Among 10 films that contain carbon, I searched for one with an electron affinity of 2.91 eV, to within 0.10 eV, calculating candidates one by one with HSE06@PBE in GPAW 26.7.0. The geometries come from an earlier relaxation with PBEsol. For reference, here is the band gap of every candidate from earlier calculations.

| candidate | crystal structure | film | band gap (eV) |
|---|---|---|---|
| AlInTeC(11-20) | R3m | 7.7 Å | 1.634 |
| Pt2GeCO2(010) | Pc | 10.8 Å | 0.942 |
| ZrSiC2(10-10) | P6_3mc | 14.3 Å | 0.698 |
| RbKPtC2(11-20) | – | 10 Å, Rb at the surface | 1.582 |
| Cs2PtC2(11-20) | P-3m1 | 11.2 Å | 1.676 |
| GeSiC2(11-20) | R3m | 6.3 Å, H-capped | 3.498 |
| HfSiC2(11-20) | P3m1 | 8.2 Å | 1.141 |
| CsCNO(001) | Pnma | 11.2 Å | 5.685 |
| PbCO3(010) | – | 8 Å, O at the surface | 5.123 |
| RbC2N3(010) | Pbcm | 9.8 Å | 5.571 |

Among films that contain carbon, a larger band gap has mostly gone with a smaller electron affinity in earlier results, so I let that guide which candidate to try.

1. For GeSiC2(11-20), the first candidate, I get 1.97 eV.
2. The result is too low. Next is Cs2PtC2(11-20), whose band gap is smaller at 1.676 eV, and it gives 0.98 eV.
3. Cs2PtC2(11-20) did not behave as the rule of thumb predicts and moved the value away from the target. I conclude that the band gap is not everything and continue. To bring the value up I go to a smaller band gap: Pt2GeCO2(010) at 0.942 eV gives 5.62 eV.
4. Going by a straight line through the last two results, the target lies near a band gap of 1.371 eV. The closest remaining candidate is RbKPtC2(11-20), at 1.582 eV, which gives 1.14 eV.
5. The last two results define a straight line that reaches the target at a band gap of about 1.329 eV. Of the candidates not yet calculated, HfSiC2(11-20) (1.141 eV) is closest, and its result is 2.87 eV.

This crystal meets the target within the tolerance, and I stopped after five runs.